The question here is at which strain along [100] under uniaxial stress the minimum direct gap of BN (Fmm2) reaches 6.141 eV, within 0.010 eV, and we answer it with G0W0@PBE calculations in VASP. Structure relaxation was done separately with rev-vdW-DF2 before the calculations shown here. The settings open to us are -2.4, -1.2, 0, +1.2 and +2.4 %, and no runs are possible in between.

The search begins at -1.2 %, where the value is 6.283 eV. That is above the target. To see which way the value moves, we also ran at 0 % and obtained 6.236 eV.

Fitting a straight line through the two most recent results gives about +2.4 %, and the nearest setting, +2.4 %, yields 6.136 eV. This meets the tolerance, and the search is finished.